I want the mean nearest-neighbour distance of Y2GaInN4 (P-42m) to come to 2.117 Å, within 0.001 Å, and I search for the biaxial strain in the (100) plane that achieves this with PBE calculations in VASP 6.6.1. Keep in mind that the calculations cover just -1.5, -0.75, 0, +0.75 and +1.5 %. Values in between were not computed.

I start at 0 % and get 2.112 Å. The current result is too low. I use the fact that stretching a crystal usually moves its atoms apart to choose the side, and run +0.75 %. The result is 2.115 Å. The linear estimate from the last two runs is about +1.25 %. I use +1.5 %, the nearest available setting, which gives 2.118 Å. That is close enough to 2.117 Å, and the search ends.